This search finds the pressure that brings the volume per atom of Al2Co (P-3m1) to 12.78 Å³, with a tolerance of 0.03 Å³. All runs were done with LDA in GPAW 26.7.0. Only the settings 0, 2, 4 and 8 GPa can be used here, so any value in between has to be judged from these runs.

At 0 GPa, the result is 12.99 Å³.

The current value is too high, and pressure lowers the volume per atom. This points to 4 GPa as the next setting. The run gives 12.62 Å³.

From a linear estimate through the last two points, the target should be reached at roughly 2.3 GPa. Running at the nearest setting, 2 GPa, gives 12.80 Å³.

This falls inside the tolerance, so no further runs are needed. In total the search took three runs.

All of the runs discussed so far are summarised below, in the order in which they were performed.

| pressure (GPa) | volume per atom (Å³) |
|---|---|
| 0 | 12.99 |
| 4 | 12.62 |
| 2 | 12.80 |